Our task is to find, among 13 crystals that contain calcium, a crystal with a band gap of 0.90 eV, within 0.10 eV. Each candidate is calculated in turn with LDA, using CP2K 2026.2.

From earlier calculations we already know the formation energy of each candidate, as listed in the following table.

```
candidate             formation energy (eV/atom)
CaAlAsO (P6_3mc)                          -2.016
CaZnAsBr (R3m)                            -0.672
Ca2IBr3 (P-6m2)                           -2.081
CaAgAs (P-62m)                            -0.868
Ca2AsI (R-3m)                             -1.650
Ca2Sn (antifluorite)                      -0.663
Ca3N2 (R-3c)                              -1.075
CsKCa2As2 (Pmmm)                          -0.676
Ca3SO6 (P2_1/m)                           -2.720
CaGeSnO5 (C2/c)                           -2.362
CaSi2 (R-3m)                              -0.429
CaGa5 (P-6m2)                             -0.012
CaScSiH (P-6m2)                           -0.531
```

Among crystals that contain calcium, a higher formation energy has mostly gone together with a smaller band gap in earlier results. We use this trend to decide which candidate to try next.

The first candidate is CaGeSnO5, and the calculation gives a band gap of 2.93 eV.

As the last result is too high, we pick Ca3N2, whose formation energy of -1.075 eV/atom is higher, and find 0.90 eV.

With this result inside the tolerance, we have found the crystal we were looking for.